Search among crystals of the Cu3Au type for a target lattice parameter a

Search over 10 crystals of the Cu3Au type for a lattice parameter a of 4.85 Å, within 0.06 Å. Method: PBEsol. Program: CP2K. One candidate per run. For every candidate, the mean atomic mass is already known. It is listed below.

| candidate | mean atomic mass (u) |
|---|---|
| Fe3Pt | 90.65 |
| Sn3Pb | 140.83 |
| NbCd3 | 107.53 |
| Pt3Sn | 175.99 |
| TiPt3 | 158.28 |
| BaSn3 | 123.37 |
| TiNi3 | 55.99 |
| SnPb3 | 185.08 |
| AlNi3 | 50.77 |
| InCd3 | 113.01 |

In earlier data on crystals of the Cu3Au type, candidates whose mean atomic mass is higher mostly also have a lattice parameter a that is larger. The next pick relies on this. Starting with InCd3 gives a lattice parameter a of 4.47 Å. Too low. Next is a crystal with a higher mean atomic mass, Sn3Pb at 140.83 u. Result: 4.87 Å. This is the one that was looked for, with the target of 4.85 Å met.